To find which of 10 crystals of space group P3m1 had a minimum optical phonon frequency of 31.4 cm⁻¹ (tolerance 2.0 cm⁻¹), I calculated the minimum optical phonon frequency candidate by candidate using UPET with PET-MAD-S 1.6+D3(BJ).

I started from the mean nearest-neighbour distance values that earlier calculations had produced for the candidates:

<table>
<tr><th>candidate</th><th>mean nearest-neighbour distance (Å)</th></tr>
<tr><td>YAlGaN3</td><td>2.1551</td></tr>
<tr><td>CrWSe2S2</td><td>2.3886</td></tr>
<tr><td>Mg2BrCl3</td><td>2.5296</td></tr>
<tr><td>ZrHfTi2S8</td><td>2.4895</td></tr>
<tr><td>Sn3Se2S4</td><td>2.6083</td></tr>
<tr><td>Al2InP2N</td><td>2.2403</td></tr>
<tr><td>Ag4I3Cl</td><td>2.7817</td></tr>
<tr><td>Sn3SeS5</td><td>2.5890</td></tr>
<tr><td>AlTlAsP</td><td>2.4889</td></tr>
<tr><td>Cd4Hg2TeS5</td><td>2.5541</td></tr>
</table>

Earlier results for crystals of space group P3m1 showed that those with a larger mean nearest-neighbour distance mostly had a lower minimum optical phonon frequency, so I used that to guide the choice.

The search began with AlTlAsP, for which I got 54.2 cm⁻¹.

Since the value was too high, I went for Sn3Se2S4, with a larger mean nearest-neighbour distance of 2.6083 Å. It came out at 22.9 cm⁻¹.

Joining the last two results with a straight line gave about 2.5759 Å for the mean nearest-neighbour distance needed. I picked Sn3SeS5 (2.5890 Å), the nearest one left, and got 23.7 cm⁻¹.

That was too low, so I took a crystal with a smaller mean nearest-neighbour distance next: Mg2BrCl3, with a mean nearest-neighbour distance of 2.5296 Å. It gave 31.8 cm⁻¹.

Since that was close enough to 31.4 cm⁻¹, this crystal was the one sought.